Which share of Mg replaced by Zn gives Mg2GeO4 (spinel) a band gap of 3.591 eV? A deviation of up to 0.090 eV is accepted. The band gap is calculated with HSE06 in VASP 6.6.1. Before these calculations, each structure was relaxed with PBEsol. Runs are possible only at 0, 25, 50, 75 and 100 %.

The first setting tried is 25 %. It yields 4.320 eV. The value is too high. One run cannot tell the direction. We try 0 % next and get 5.146 eV. A linear estimate from the last two points gives about 47 %. We run the closest available setting, 50 %, and get 3.928 eV. By a linear estimate, the target lies at about 64 %. The closest available setting is 75 %, and it gives 3.594 eV. Close enough to the target of 3.591 eV. The search ends after four runs.